**Screening crystals that contain carbon for a given shear modulus**

We searched 9 crystals that contain carbon for a shear modulus of 86.3 GPa within 6.0 GPa, calculating one candidate at a time with r2SCAN in GPAW 26.7.0.

Below are the volumes per atom of the candidates, as found in earlier calculations.

```
candidate         volume per atom (Å³)
In4SeC2S (I-4)                    21.3
Ge7C (P-43m)                      19.8
VC (rock salt)                     9.0
InC (rock salt)                   13.7
HfC (NiAs type)                   13.3
HfTaC2 (P4/mmm)                   11.8
SiC (P-6m2)                       11.0
SnC7 (P-43m)                       8.1
Si3Ge2C (Cmc2_1)                  16.9
```

Following earlier results for crystals that contain carbon, in which a larger volume per atom mostly came with a lower shear modulus, the choice is made accordingly. First up is SiC: 171.1 GPa. Above the target, hence Si3Ge2C next, whose volume per atom of 16.9 Å³ is larger. Result: 87.1 GPa. That is within tolerance. This crystal is the one looked for, and the search ends.